Take BaZrO3 (cubic perovskite). Which pressure gives it a maximum zone-centre phonon frequency without LO shift of 512.8 cm⁻¹, to within 4.0 cm⁻¹? We'll find out by running PBE in Quantum ESPRESSO 7.5. We can't pick any setting we like. We can run at 0, 3, 6 and 12 GPa, and only there.

Start with 0 GPa. It comes out at 468.9 cm⁻¹. The first run used the extreme setting. Its value came out too low. That leaves one direction. We try 6 GPa and get 515.0 cm⁻¹. That is inside the tolerance. We end the search after two runs. Interpolating between runs, exactly 512.8 cm⁻¹ would come at roughly 5.71 GPa.